The question was what biaxial strain in the (0001) plane brings the volume per atom of ZnCdSe2 (P3m1) to 25.440 Å³, give or take 0.060 Å³. I searched for the answer with Stillinger-Weber in LAMMPS 22 Jul 2025. I can't choose the setting freely. The runs can be done at 0, +1.2, +2.4 and +3.6 % and at no other values.

I began with 0 %, which gave 25.080 Å³.

The value so far was too low. Since stretching a crystal usually gives it more volume, I knew which side to go to, and the next run at +1.2 % gave 25.453 Å³.

This is close enough to 25.440 Å³, and the search ended with that run.